The question is which of 15 crystals of space group P2_1 has a Debye temperature of 274 K, within 10 K. It is answered by calculating the Debye temperature of the candidates one by one, with PET-OMat-S in UPET. For each candidate, the volume per atom has been calculated before. The values are as follows.

<table>
<tr><th>candidate</th><th>volume per atom (Å³)</th></tr>
<tr><td>FePtSiGe</td><td>13.83</td></tr>
<tr><td>FeNiSi2</td><td>11.04</td></tr>
<tr><td>PdIrGe2</td><td>15.49</td></tr>
<tr><td>Co2SbAsSe2</td><td>17.17</td></tr>
<tr><td>Ni2Sb2PCl</td><td>18.29</td></tr>
<tr><td>Co2SbAsS2</td><td>15.59</td></tr>
<tr><td>CoMoGe2</td><td>14.35</td></tr>
<tr><td>TiMnSi2</td><td>13.37</td></tr>
<tr><td>IrRuSiGe</td><td>14.46</td></tr>
<tr><td>Pd4Si3Ge</td><td>15.45</td></tr>
<tr><td>Pd2Sb2PI</td><td>22.80</td></tr>
<tr><td>Pd2Sb2PCl</td><td>21.06</td></tr>
<tr><td>Pd2Sb2PBr</td><td>21.69</td></tr>
<tr><td>CrCoGe2</td><td>13.19</td></tr>
<tr><td>CoIrSiGe</td><td>13.30</td></tr>
</table>

Earlier results for crystals of space group P2_1 show that those with a larger volume per atom mostly have a lower Debye temperature. This is used to guide the choice of the next candidate.

The first candidate is CoMoGe2, for which a Debye temperature of 383 K is obtained.

The result lies above the target. For this reason Co2SbAsSe2 is taken next, as its volume per atom is larger (17.17 Å³). A value of 396 K is obtained.

The result for Co2SbAsSe2 has moved away from the target, against the rule of thumb. So volume per atom is not all that counts, and the search is continued. A larger volume per atom should bring the value down, so Pd2Sb2PCl is chosen, with 21.06 Å³. Its result is 206 K.

By a linear estimate through the last two points, a volume per atom of about 19.67 Å³ would be needed. Of the candidates not yet calculated, Ni2Sb2PCl comes nearest, at 18.29 Å³, and its result is 280 K.

This result lies within the tolerance, and the search among the crystals is stopped here after four runs.